Thickness of a hydrogen-capped film with (110) faces required for a given electron affinity in SiGe (zinc blende)

Task: find the thickness of a hydrogen-capped film with (110) faces at which SiGe (zinc blende) has an electron affinity of 3.19 eV (tolerance 0.03 eV). Calculations are run with HSE06 in VASP. The crystal structures had been relaxed beforehand with PBE. The available settings are limited to 4, 6, 7.9 and 9.9 Å.

Run 1, at 7.9 Å: 3.09 eV.

Too low, but one run does not show which way to go. At 9.9 Å, 3.19 eV is obtained.

This meets the target of 3.19 eV within the tolerance. No further runs were made.